Which strain along [11-20] under uniaxial stress gives GaSe (P-6m2) a band gap of 1.41 eV? A deviation of up to 0.02 eV is accepted. The band gap is calculated with HSE06@PBE in GPAW. PBE+D3(BJ) was used for the relaxation that preceded these calculations. The available settings are -1.2, 0, +1.2 and +2.4 %. No others can be computed.

Start at +2.4 %. This gives 1.28 eV. The result is too low, and the first run sat at the edge of the range. So only one direction is left. Running +1.2 % gives 1.40 eV. This is within the tolerance. The search ends.